# Choosing among crystals of four elements to match a set longitudinal speed of sound

The aim is to find a crystal among 9 crystals of four elements whose longitudinal speed of sound is 3.85 km/s, accurate to 0.10 km/s. Candidates are run one at a time with PET-OMat-S in UPET.

The following table lists the candidates together with their mean atomic mass, known beforehand.

| candidate | structure | mean atomic mass (u) |
|---|---|---|
| Al5AsP3N | Imm2 | 31.7 |
| Co2NiRuSi8 | P4/mmm | 41.9 |
| WMoSi2Ge2 | Cmm2 | 80.2 |
| BeAg2SnS4 | I-4 | 59.0 |
| NiIr2RuSi8 | Cmmm | 64.1 |
| CaMnFeP2 | I-4m2 | 42.6 |
| Ti6CrSiC4 | P-6m2 | 34.6 |
| GaIn2SbAs2 | I-4m2 | 95.2 |
| Al3CoNiRh | Immm | 50.2 |

Among crystals of four elements, a higher mean atomic mass has mostly gone with a lower longitudinal speed of sound in earlier results. We use this to choose the next candidate. The search begins with BeAg2SnS4, giving 4.40 km/s. Since the value is too high, a crystal with a higher mean atomic mass comes next. That is NiIr2RuSi8, at 64.1 u, and it yields 5.62 km/s. The result for NiIr2RuSi8 has moved away from the target, against the rule of thumb, so the mean atomic mass is clearly not all that counts. The search continues. Since the value is too high, a crystal with a higher mean atomic mass comes next. That is GaIn2SbAs2, at 95.2 u, and it yields 3.83 km/s. This is the crystal in question, found after three runs.